Searching among crystals of space group P6_3/m for a target Debye temperature

This section seeks, among 9 crystals of space group P6_3/m, one whose Debye temperature is 353.1 K within 10.0 K. Each candidate is calculated in turn with PET-OMat-S in UPET 0.3.1.

The mean atomic mass is already known for every candidate and is listed below.

| candidate | mean atomic mass (u) |
|---|---|
| Sn3N4 | 59 |
| Si3Sb4 | 82 |
| Si3As4 | 55 |
| Sn3P4 | 69 |
| Sr3AlN3 | 47 |
| Si3N4 | 20 |
| TlFe3Se3 | 87 |
| Si3P4 | 30 |
| Sr3GaN3 | 54 |

The choice of the next candidate draws on earlier results for crystals of space group P6_3/m: there, a higher mean atomic mass mostly accompanies a lower Debye temperature. For Sn3P4, the first candidate, the Debye temperature comes out as 206.6 K. The result is too low, so the next candidate should have a lower mean atomic mass: Si3As4, at 55 u, which gives 251.6 K. Drawing a straight line through the last two results places the target near a mean atomic mass of 23 u. The closest remaining candidate is Si3N4, with 20 u, which yields 925.4 K. According to a linear estimate from the last two results, the target lies at a mean atomic mass of about 50 u. Among those left, Sr3AlN3 is nearest (47 u) and gives 356.6 K. Here the tolerance is met, and this crystal is the one that was looked for.